## Screening crystals that contain gallium by band gap

We search 11 crystals that contain gallium for a band gap of 1.1 eV within 0.1 eV, computing one candidate at a time with revPBE in VASP 6.6.1. A separate PBEsol relaxation fixed the crystal structures before this step.

The table gives the mean atomic mass, already known, for every candidate.

<table>
<tr><th>candidate</th><th>mean atomic mass (u)</th></tr>
<tr><td>AlGaO3 (R-3)</td><td>29</td></tr>
<tr><td>Al2GaN3 (P3m1)</td><td>28</td></tr>
<tr><td>GaAlAs2 (P-4m2)</td><td>62</td></tr>
<tr><td>GaInO3 (Cm)</td><td>47</td></tr>
<tr><td>ZnGa2O4 (spinel)</td><td>38</td></tr>
<tr><td>Ga3Bi2P (Imm2)</td><td>110</td></tr>
<tr><td>Ga2InSb2N (P3m1)</td><td>85</td></tr>
<tr><td>GaInO3 (R-3)</td><td>47</td></tr>
<tr><td>GaAlAs2 (R3m)</td><td>62</td></tr>
<tr><td>AlGa2InO6 (R3)</td><td>38</td></tr>
<tr><td>LiGaS2 (Pmn2_1)</td><td>35</td></tr>
</table>

The choice follows a trend from earlier results for crystals that contain gallium. Where the mean atomic mass is higher, the band gap is mostly smaller. For Ga3Bi2P, the first candidate, you obtain 0.0 eV. That is too low, so the next candidate has a lower mean atomic mass: Ga2InSb2N, with 85 u. It gives 0.0 eV. Too low, so you choose GaAlAs2 (P-4m2), whose mean atomic mass is lower at 62 u. The calculation gives 1.1 eV. The value is close enough to 1.1 eV, so this crystal is the answer.